# Tuning the mean nearest-neighbour distance of ZrWN2 (P-6) through the biaxial strain in the (0001) plane

Our question concerns ZrWN2 (P-6): what biaxial strain in the (0001) plane brings its mean nearest-neighbour distance to 2.0818 Å, give or take 0.0010 Å? To find out, we run PBEsol calculations in VASP. Keep in mind that runs are available only at -3, -2, -1 and 0 %, so the answer has to be one of these values.

A first run at 0 % gives a value of 2.0903 Å.

Our current result is too high, and we know that stretching a crystal usually moves its atoms apart. This tells us which side of the range to search, and the next run, with −2 %, gives 2.0732 Å.

Fitting a straight line through the last two runs, we expect the target at about −1.0 %, so the next run is at −1 %, the nearest possible setting. It gives 2.0814 Å.

This lies within the tolerance of the target, so the search ends here.